The task is to find the biaxial strain in the (001) plane at which the density of Si7SnC8 (Cm) reaches 3.898 g/cm³, to within 0.006 g/cm³. Calculations with MACE-MPA-0+D3(BJ) in MACE 0.3.16 are used to answer it. Calculations can only be run at the following settings: -1, -0.5, 0, +0.5 and +1 %.

The initial run was made at −1 % and gave 3.961 g/cm³. Because stretching a crystal usually lowers its density, a value that is too high points towards −0.5 %. That setting is run next and yields 3.929 g/cm³. The last two runs, joined by a straight line, point to about −0.02 %. The run at 0 %, the nearest available, gives 3.897 g/cm³. This meets the target of 3.898 g/cm³ within tolerance. The search is complete after three runs.